The aim of this search is to find which of 13 crystals of space group P4/mmm has an elastic constant C11 of 336.78 GPa, within 20.00 GPa. The elastic constant C11 is calculated for one candidate at a time with PBEsol in GPAW.

Earlier calculations give the following values of the mean nearest-neighbour distance for the candidates.

| candidate | mean nearest-neighbour distance (Å) |
|---|---|
| Rb2LiInCl6 | 2.65 |
| AgMo | 2.64 |
| ZrTaC2 | 2.26 |
| CsRbCa2I6 | 3.29 |
| LuAlIn2 | 3.09 |
| Sc5InN6 | 2.22 |
| ZrMoN2 | 2.20 |
| K2LiInCl6 | 2.63 |
| ZnPt | 2.65 |
| Pb2SbF | 2.71 |
| Al2CuRh | 2.57 |
| Cu2RuMo | 2.56 |
| YScAl2O6 | 1.97 |

Among crystals of space group P4/mmm, earlier results indicate that a larger mean nearest-neighbour distance mostly goes with a lower elastic constant C11. The selection of candidates is guided accordingly.

The search started from CsRbCa2I6, for which the calculated elastic constant C11 is 38.35 GPa. As the value is too low, the search moved to a smaller mean nearest-neighbour distance, taking Rb2LiInCl6 (2.65 Å). The outcome was 59.73 GPa. Because the result is too low, a candidate with a smaller mean nearest-neighbour distance followed, namely ZrMoN2 with 2.20 Å. The calculated value is 471.26 GPa. A linear estimate from the last two results suggests a mean nearest-neighbour distance of roughly 2.35 Å. The closest remaining candidate is ZrTaC2, with 2.26 Å, whose calculation yielded 548.47 GPa. For ZrTaC2, the rule of thumb did not hold: the result moved away from the target. Evidently more than the mean nearest-neighbour distance is involved, and the search proceeds. Because the result is too high, a candidate with a larger mean nearest-neighbour distance followed, namely K2LiInCl6 with 2.63 Å. The calculated value is 62.59 GPa. From a linear estimate through the last two points, a mean nearest-neighbour distance of about 2.42 Å is expected to meet the target. Cu2RuMo, with 2.56 Å, lies closest, and it gave 327.69 GPa. This crystal meets the requirement, and the search is accordingly closed.